Exercise: find the biaxial strain in the (001) plane for which the mean nearest-neighbour distance of Nb2O5 (C2/m) equals 1.8395 Å to within 0.0010 Å. We use HSE06, as implemented in the unnamed plane-wave code. Only the settings -3.6, -2.4, -1.2 and 0 % are available for the calculations.

Step 1: run at 0 %. The value is 1.8469 Å.
We have a value that is too high. It is known that stretching a crystal usually moves its atoms apart. That points the search toward -1.2 %. With -1.2 % we obtain 1.8392 Å.
That is close enough to 1.8395 Å. No further run is needed.